**Finding a crystal with a chosen band gap among crystals of 5 elements**

Which of 10 crystals of 5 elements has a band gap of 1.692 eV, within 0.200 eV? To find out, the band gap was calculated for one candidate after another with mBJ in VASP 6.6.1. The crystal structures had already been relaxed with PBEsol before these calculations were done. Below is a table of the candidates with their mean atomic mass, which is already known.

| candidate | structure | mean atomic mass (u) |
|---|---|---|
| Na2GaH4ClO4 | P4/nmm | 18 |
| CaHf2ZnO4F4 | Cm | 50 |
| Ga3In3Sb3As2P | Pm | 92 |
| K4AgAuSbAs | Cm | 82 |
| HfSnPb4Sb2O13 | Cm | 75 |
| Ba2SrTiMoO8 | R3m | 49 |
| Rb2SeS2N2O3 | Pm | 39 |
| ZrHfTi2Pb4O12 | I4mm | 69 |
| Mg2Zn2SiSnO8 | Imm2 | 32 |
| Ga3In3Sb3AsP2 | Pm | 88 |

Among crystals of 5 elements, previous results show that the band gap is mostly smaller where the mean atomic mass is higher, so the choice was guided by the mean atomic mass. The first candidate is HfSnPb4Sb2O13, and its band gap comes out as 2.438 eV. The value is above the target, so the next candidate has a higher mean atomic mass. This is K4AgAuSbAs (82 u), which gives 1.831 eV. This is close enough to 1.692 eV to meet the tolerance, so this crystal is the one that was wanted.